We searched for the strain along [0001] under uniaxial stress that brought the volume per atom of NiSb (NiAs type) to 17.33 Å³, to within 0.02 Å³, using SevenNet-l3i5 calculations in SevenNet. Only a fixed set of settings was available for the simulations: -3, -1.5, 0, +1.5 and +3 %.

At 0 %, the starting point, the result was 17.51 Å³.

With the current value too high, the search drew on a basic fact: stretching a crystal usually gives it more volume. Following it, the next run was made at -1.5 % and gave 17.42 Å³.

Fitting a straight line to the last two runs gave an estimate of about -3.0 %. The closest available setting was -3 %, and it yielded 17.32 Å³.

With that, the target of 17.33 Å³ was met, and the search stopped.

Each run mentioned above is listed here in the order in which it was done.

```
strain (%)  volume per atom (Å³)
0                          17.51
-1.5                       17.42
-3                         17.32
```